A search of crystals of space group F-43m for a specified mean nearest-neighbour distance

The task was to identify which of 11 crystals of space group F-43m has a mean nearest-neighbour distance of 2.15 Å within 0.03 Å. The mean nearest-neighbour distance was computed successively for individual candidates with TPSS in VASP. For all candidates, the mean atomic mass is known in advance, as listed below.

```
candidate    mean atomic mass (u)
CsRbAgAsCl6                 61.39
ZrTiIrMo                   106.82
BaSrHfTiO6                  54.73
TiTaIrMo                   129.25
CsRbAgSbCl6                 66.07
CsRbAgBiCl6                 74.79
ZnGa4CdO8                   41.76
BaSrHfSnO6                  61.81
LiGaInPt                    96.64
KCaNbWO6                    45.19
CsRbAgAuCl6                 73.59
```

For crystals of space group F-43m, earlier results indicate that the mean nearest-neighbour distance is mostly larger where the mean atomic mass is higher. The search made use of this relation.

We began with CsRbAgAuCl6, for which the mean nearest-neighbour distance is 2.78 Å. Since the result is too high, ZnGa4CdO8, whose mean atomic mass is lower at 41.76 u, was calculated next, giving 2.02 Å. Linear estimation from the two most recent results points to a mean atomic mass of about 47.20 u. Among the remaining crystals, KCaNbWO6, with 45.19 u, is closest and gave 2.15 Å. This agrees with the target of 2.15 Å within the tolerance, so this crystal is the one sought, identified after three runs.